# How biaxial strain in the (100) plane controls the density of Ba2HfTiO6 (P4/mmm)

At what biaxial strain in the (100) plane does the density of Ba2HfTiO6 (P4/mmm) reach 6.96 g/cm³, within 0.03 g/cm³? Calculations with MACE-MPA-0 in MACE answer this. Only a limited set of settings is available. It consists of -3, -1.5, 0, +1.5 and +3 %.

Run one is at −3 %. It yields 7.39 g/cm³. Our value is too high. Because stretching a crystal usually lowers its density, the search moves toward 0 %. That run gives 7.09 g/cm³. By a straight line through the last two points, the target lies at about +1.3 %. The run at +1.5 %, the nearest setting, gives 6.95 g/cm³. This is within the tolerance. The search ends.